Calculations with HSE06 in the unnamed code were used to find the share of V replaced by Nb that brings the volume per atom of V3Ni (Pm-3n) to 12.3 Å³ within 0.2 Å³. Calculations are available only at 0, 16.7, 66.7, 83.3 and 100 %.

The initial calculation at 100 % yields 16.1 Å³. A value that is too high at the very end of the range leaves only the settings on one side to be tried, and the search accordingly moved to 83.3 %, where the result was 15.5 Å³. The value approached the target but did not reach it. The next run, at 66.7 %, yields 14.9 Å³. Moving on in the same direction to 0 % gives 12.3 Å³. This is within the tolerance, and the search ends after four runs.